MACE-MPA-0 calculations with MACE 0.3.16 locate the shear strain between [010] and [100] giving SiGeSn2O8 (Pmmm) a mean nearest-neighbour distance of 1.919 Å (tolerance 0.001 Å). The accessible settings are restricted to 0, +1.5, +3 and +4.5 %.

Starting at 0 % gives 1.924 Å. An end setting was tried first, and its result exceeded the target. Settings on one side are left, so +1.5 % is run next, yielding 1.921 Å.

Linear estimation puts the target at about +2.5 %. The nearest setting available is +3 %, giving 1.919 Å. This is within tolerance, and the search ends.